Suppose we want a crystal with a minimum direct gap of 0.73 eV, give or take 0.05 eV, among 12 crystals that contain phosphorus. We calculate the minimum direct gap of the candidates one by one with PBEsol, using FLEUR MaX-R8.1. The structures themselves come from an earlier relaxation with r2SCAN, not from the method used for the properties. The mean atomic mass is already known for every candidate and is listed in the table below.

| candidate | structure | mean atomic mass (u) |
|---|---|---|
| Y2PF3 | Cmmm | 44.3 |
| GaInP2 | P-4m2 | 61.6 |
| AlGaAsP | R3m | 50.7 |
| AlIn3AsP3 | P3m1 | 67.4 |
| GaInP2 | R3m | 61.6 |
| Ga2AsP | R3m | 61.3 |
| Al3As2P | I-4m2 | 43.6 |
| BaCd2P2 | P-3m1 | 84.8 |
| HfRhP | half-Heusler | 104.1 |
| Al4As3P | R3m | 45.5 |
| AlSiP | P3m1 | 28.7 |
| ZnSnP2 | I-42d | 61.5 |

For crystals that contain phosphorus, earlier results show that the mean atomic mass and the minimum direct gap mostly move in opposite directions, so that a higher mean atomic mass goes with a smaller minimum direct gap. We used this trend to pick the next candidate.

First we calculate GaInP2 (R3m), which gives 0.62 eV. Since we are below the target, we look for a lower mean atomic mass. For ZnSnP2 it is 61.5 u, and the result is 0.76 eV. With this result the crystal meets the requirement, and the search stops.